At which pressure does the minimum direct gap of Mg3ZnCd4Te8 (I-4m2) reach 2.048 eV, within 0.009 eV? Calculations with HSE06@PBE in GPAW answer this question. Before these calculations, all structures had been relaxed with PBEsol. Calculations can only be run at 0, 0.5, 1 and 1.5 GPa.

With the first setting, 1.5 GPa, the value is 2.151 eV. A value that is too high, from a first run at an extreme setting, leaves settings on one side only. Next in line was 0.5 GPa, which gave 2.067 eV.

At 0 GPa, beyond the last setting in the same direction, the result is 2.022 eV. Here no available setting meets the tolerance. The target of 2.048 eV falls between the results for the adjacent settings 0 GPa and 0.5 GPa. The closest result is 2.067 eV, from 0.5 GPa. On a straight line between the two, the target would lie at about 0.29 GPa.